Aim: to find which of 9 crystals that contain aluminium has a minimum direct gap of 1.901 eV, within 0.100 eV. The minimum direct gap is calculated with optB88-vdW in VASP 6.6.1, one candidate at a time. Before these calculations, all structures were relaxed with r2SCAN. For each candidate the mean atomic mass is known in advance. The table gives these values.

| candidate | mean atomic mass (u) |
|---|---|
| Al5As3P2 (R3m) | 42.16 |
| AlIn2AsP2 (Cm) | 65.58 |
| Sc2AlGaSe6 (Cm) | 66.04 |
| ScAlIn2N4 (I-4m2) | 44.70 |
| AlGaIn2N4 (P3m1) | 47.80 |
| AlPO4 (I-4) | 20.33 |
| GaAlN2 (P-4m2) | 31.18 |
| Al7GaP8 (Pm) | 31.65 |
| Al2In2AsP3 (R3m) | 56.43 |

Earlier work on crystals that contain aluminium shows that a higher mean atomic mass is mostly found together with a smaller minimum direct gap, and this is used to direct the search. The search starts with Sc2AlGaSe6, which gives 0.515 eV. This is too low, so a crystal with a lower mean atomic mass is taken next: Al2In2AsP3, with 56.43 u. It gives 0.780 eV. Below target. Next: AlGaIn2N4, lower mean atomic mass (47.80 u). Result: 0.514 eV. Against the rule of thumb, AlGaIn2N4 lies further from the target than before. The mean atomic mass evidently does not decide the matter alone, and the search goes on. Since the value lies below the target, Al7GaP8 is chosen for its lower mean atomic mass of 31.65 u. Its result is 1.911 eV. That identifies the crystal in question, and the search stops here.